There are 10 crystals that contain tellurium to choose from. We look for one with a band gap of 0.99 eV, within 0.08 eV, calculating one candidate at a time with HSEsol in VASP 6.6.1. Before these calculations, the structures were relaxed with PBEsol. We know the mean atomic mass of all candidates beforehand. It is given in the table.

```
candidate       structure  mean atomic mass (u)
WTe2                 Pa-3                 146.3
RbAuTe2          P6_3/mmc                 134.4
HgTe          zinc blende                 164.1
Ga2Tl2TeSe2S         Fmm2                 108.2
Zn5TeS4             I-4m2                  58.3
MgTe               P6_3mc                  76.0
PdTeS              Pca2_1                  88.7
Hg5Te4Se               Cm                 159.2
RhAsTe              P2_13                 101.8
Sb2TeSeS           P2_1/m                  96.4
```

Among crystals that contain tellurium, a higher mean atomic mass has in earlier results mostly gone together with a smaller band gap. The search draws on this tendency. Starting with MgTe, we obtain 3.15 eV. Too high a result points to a crystal with a higher mean atomic mass. The choice is WTe2, with 146.3 u. It yields 0.00 eV. The last two results define a straight line. It reaches the target at a mean atomic mass of roughly 124.2 u, so RbAuTe2, at 134.4 u, is next. Its value is 0.00 eV. The value lies below the target. A lower mean atomic mass is called for, and RhAsTe, at 101.8 u, gives 1.01 eV. With this result the target is met within the tolerance. This crystal is the answer, and the search took four runs.